Target: a density of states near the Fermi level of 0.267 states/eV per atom, with a tolerance of 0.010 states/eV per atom, from a pool of 9 crystals that contain silicon. We calculate candidates one by one with revPBE in GPAW. The crystal structures were relaxed beforehand with r2SCAN, a different method from the one used here. Listed below is the known mean atomic mass for each of the candidates.

| candidate | mean atomic mass (u) |
|---|---|
| ZrSi3Ge2C2 (P3m1) | 43.10 |
| ZrTi2VSi4 (Pmmm) | 43.78 |
| Ti2SiGe3 (Cm) | 56.95 |
| Pt6Si2Ge (P-6) | 144.36 |
| Si3Ge2PbC2 (Cmm2) | 57.59 |
| ZrPt3Si2Ge2 (Pm) | 109.74 |
| PdPt3Si2Ge2 (Pm) | 111.64 |
| Si3Sn6C (Cm) | 80.85 |
| PdPtSiGe (Pmc2_1) | 100.55 |

For crystals that contain silicon, earlier results point to a pattern: when the mean atomic mass is higher, the density of states near the Fermi level is mostly lower. We choose candidates with that in mind.

We start with ZrSi3Ge2C2: 0.292 states/eV per atom.

Above the target, so a higher mean atomic mass is next: ZrTi2VSi4 with 43.78 u. Result: 0.596 states/eV per atom.

That run for ZrTi2VSi4 moved away from the target. Mean atomic mass does not settle it by itself, and we carry on. Since that is too high, we choose PdPt3Si2Ge2, with a higher mean atomic mass of 111.64 u, and obtain 0.263 states/eV per atom.

That matches the target 0.267 states/eV per atom within the tolerance, so this is the crystal we wanted.